Which of 11 crystals of 5 elements has a band gap of 5.440 eV, within 0.200 eV? We calculate the band gap for one candidate at a time with PBE0@PBE in GPAW. The geometries used here come from earlier relaxations with PBE.

For guidance we use the mean atomic mass, which is known for all candidates:

\begin{tabular}{lr}
\hline
candidate & mean atomic mass (u) \\
\hline
Li3AlMo2As2O14 (P-1) & 27.9 \\
KSrCO3F (P-6m2) & 29.4 \\
BaCaYTaO6 (F-43m) & 54.3 \\
KLaMgWO6 (F-43m) & 48.2 \\
ZrHfSi2Ge2N8 (Pm) & 41.7 \\
Al2Ga4AsP2N3 (C2) & 42.6 \\
Mg2WMoH4O10 (P1) & 27.4 \\
NaLiZrMoO6 (R3) & 31.3 \\
Mg2ZnCd4HgTe8 (Imm2) & 111.6 \\
Si2GeSn2CN8 (Pm) & 35.0 \\
ZnCdGeSnO6 (R3) & 46.5 \\
\hline
\end{tabular}

For crystals of 5 elements, earlier results link a higher mean atomic mass to a smaller band gap in most cases. The choice of candidates follows this rule.

The first candidate is ZrHfSi2Ge2N8. Its band gap comes out as 3.923 eV.

The result falls short of the target. We pick a crystal with a lower mean atomic mass, Li3AlMo2As2O14 at 27.9 u, and obtain 5.460 eV.

With this result the target of 5.440 eV is met, and the search among the crystals is complete.